## Screening crystals of three elements for a wanted maximum zone-centre phonon frequency without LO shift

The question is which of 10 crystals of three elements reaches a maximum zone-centre phonon frequency without LO shift of 669.7 cm⁻¹, to within 30.0 cm⁻¹. Each candidate is calculated in turn using PBEsol in Quantum ESPRESSO 7.5. The following table gives the known mean atomic mass of each candidate.

| candidate | structure | mean atomic mass (u) |
|---|---|---|
| ZnHg2Te3 | I-4m2 | 141.56 |
| LiTaO3 | P4/mbm | 47.18 |
| Al2CS | P-4m2 | 24.51 |
| Mg3Te2Se | I-4m2 | 67.85 |
| PbIF | P4/nmm | 117.70 |
| YGaN2 | I4_1/amd | 46.66 |
| Ta2ZnO6 | P4_2/mnm | 58.14 |
| LaAlO3 | cubic perovskite | 42.78 |
| TaNbRu2 | Heusler | 119.00 |
| MgZnSe2 | R-3m | 61.91 |

Among crystals of three elements, a higher mean atomic mass has mostly come with a lower maximum zone-centre phonon frequency without LO shift in earlier results. The search used this to decide which candidate to try.

The first candidate is ZnHg2Te3, and its maximum zone-centre phonon frequency without LO shift comes out as 172.7 cm⁻¹.

The value lies below the target. The next candidate, MgZnSe2, has a lower mean atomic mass of 61.91 u and gives 271.9 cm⁻¹.

The result is below the target, so we choose a crystal with a lower mean atomic mass, namely Al2CS (24.51 u). It gives 718.0 cm⁻¹.

This is too high, so a crystal with a higher mean atomic mass is next: LaAlO3, whose mean atomic mass is 42.78 u. It gives 676.8 cm⁻¹.

This crystal is therefore the one the search was looking for.